The following question is considered: at which strain along [001] under uniaxial stress is a mean nearest-neighbour distance of 2.6846 Å obtained for Tl2Ag2AsCl (Pmn2_1), within 0.0009 Å? It is answered by calculations with PET-MAD-S 1.6 in UPET 0.3.1. The settings open to calculation are restricted to -2, -1, 0, +1 and +2 %.

A value of 2.6724 Å results from the first run, at -2 %. Because the current result is too low and stretching a crystal usually moves its atoms apart, the search proceeds to 0 %. The value found there is 2.6808 Å. From a straight line through the two most recent results, the target is expected at about +0.9 %. At +1 %, the closest setting available, 2.6850 Å is obtained. With this result the target of 2.6846 Å is reached within the tolerance, and the search is ended.